Pressure as a means of setting the lattice parameter a of AlPt (P2_13)

The aim is to identify the pressure for which AlPt (P2_13) exhibits a lattice parameter a of 4.8361 Å within 0.0030 Å. The calculations employ MACE-MPA-0 as implemented in MACE. The available runs are restricted to settings of 0, 2, 4 and 8 GPa.

An initial calculation at 0 GPa yields 4.8952 Å. The value obtained so far is too high. Since pressure usually shortens the lattice parameters, the next run used 4 GPa, which gave 4.8627 Å.

A straight line through the last two runs reaches the target at approximately 7.3 GPa. The nearest available setting, 8 GPa, gives 4.8348 Å. This falls within the tolerance, and the search is accordingly concluded.